For Hf2TeSe2S (P3m1), the change in volume per atom depends on the pressure. Using PBE+D3(BJ) in VASP 6.6.1, we search for the pressure that gives -3.276 %, within 0.200 %. Consider only 0.5, 1, 1.5 and 2 GPa, since runs at any other setting are not possible here.

Start with 0.5 GPa. The result is -1.439 %. The first value is too high, and it was obtained at an end of the range. Only one direction is left. Setting 1.5 GPa gives -3.808 %. Since the target falls between the values at 0.5 GPa and 1.5 GPa, we try 1 GPa, which lies in between, and obtain -2.690 %. The search ends without a setting that meets the target -3.276 %. The results for the neighbouring settings 1 GPa and 1.5 GPa bracket it, yet both lie outside the tolerance. Setting 1.5 GPa comes closest, with -3.808 %. By linear interpolation, the target would be reached at about 1.26 GPa.